We look for a crystal among 8 point defects in crystals that contain lead with a maximum gap near the Fermi level of 1.5 eV, to within 0.1 eV. Each candidate is calculated separately, using PBE in SIESTA. Earlier calculations give the change in volume per atom of each candidate, listed in the table below.

| candidate | crystal structure | defect | change in volume (%) |
|---|---|---|---|
| HfSnPb2O6 | Amm2 | 8.33% N | 1.1 |
| PbSe | I4/mmm | 25% Au, +1% biaxial strain in the (001) plane | -4.0 |
| Ba2HfPbO6 | P4/mmm | Sb-doped, cell of 40 atoms | -0.3 |
| BaZr2PbO6 | Pmm2 | 8.33% Cl | 4.8 |
| Pb2SeS | P4/nmm | 12.5% P | -0.8 |
| MgPbSeS | R3m | As-doped, cell of 28 atoms | 0.3 |
| SnPbTe2 | R-3m | 14.3% Sb | 0.1 |
| NbCoPb | Imm2 | 12.5% Fe, +3% biaxial strain in the (110) plane | 0.3 |

To choose the next candidate, the workflow relies on earlier results for point defects in crystals that contain lead: in these, a larger change in volume per atom mostly comes with a larger maximum gap near the Fermi level.

The first candidate is BaZr2PbO6 with 8.33% Cl, and its maximum gap near the Fermi level comes out as 3.0 eV. That is too high, so the next candidate has a smaller change in volume per atom: As-doped MgPbSeS, with 0.3 %. It gives 0.8 eV. A straight line through the last two results puts the target at a change in volume per atom of about 1.7 %. Of the candidates left, HfSnPb2O6 with 8.33% N comes nearest (1.1 %), and it gives 1.2 eV. At this point the search has run out of useful candidates. Based on what we have computed and on the rule we followed, the wanted crystal should have its change in volume per atom somewhere between 1.1 % and 4.8 %. None of the remaining candidates does. The closest we came was HfSnPb2O6 with 8.33% N, with 1.2 eV.